The aim is to find the number of layers at which the band gap of WSeS (P-3m1) reaches 1.82 eV, within 0.05 eV. This is determined by calculations with RPBE in GPAW 26.7.0. The structures used here had been relaxed previously with a separate method, PBE+D3(BJ). Runs are restricted to the settings 1, 2, 3 and 4 layers.

Starting at 3 layers, the calculation gives 0.93 eV. The value lies below the target. To establish the direction, a second run is made at 2 layers, with the result 1.38 eV. Since the last step moved toward the target without reaching it, the setting is taken further, to 1 layer, giving 1.80 eV. This satisfies the tolerance. In total the search comprised three runs.